Objective: a maximum zone-centre phonon frequency without LO shift of 721 cm⁻¹ ± 20 cm⁻¹ among 13 crystals that contain oxygen. Method: AM05 in VASP, one candidate per run. The bulk modulus of each candidate is known from earlier calculations and is listed below.

\begin{tabular}{lrr}
\hline
candidate & structure & bulk modulus (GPa) \\
\hline
Sr2SiO4 & I4/mmm & 133.08 \\
GaInCu2O4 & P-3m1 & 141.65 \\
SrMgO2 & P4/mmm & 108.56 \\
Mg2ZrTiO6 & P4/mmm & 176.53 \\
SrPbO3 & cubic perovskite & 118.50 \\
La3ZrO & Pm-3m & 67.07 \\
WO3 & ReO3 type & 245.56 \\
Be4Te3O & P-43m & 75.68 \\
Be4Se3O & P-43m & 95.33 \\
HfGeO4 & I-4m2 & 189.30 \\
TiSiO4 & F-43m & 115.93 \\
Sr2TiPbO6 & P4/mmm & 148.13 \\
La3SnO & Pm-3m & 75.94 \\
\hline
\end{tabular}

Guiding rule, from earlier results for crystals that contain oxygen: the bulk modulus and the maximum zone-centre phonon frequency without LO shift mostly rise together, so a higher bulk modulus points to a higher maximum zone-centre phonon frequency without LO shift. Sr2SiO4 is calculated first and gives 606 cm⁻¹. Too low. Moving to a higher bulk modulus, Sr2TiPbO6 (148.13 GPa) is calculated and yields 785 cm⁻¹. The last two results, joined by a straight line, point to a bulk modulus of roughly 142.75 GPa. Next: GaInCu2O4 (141.65 GPa), result 719 cm⁻¹. The value agrees with 721 cm⁻¹ within tolerance, which identifies this crystal as the one being searched for.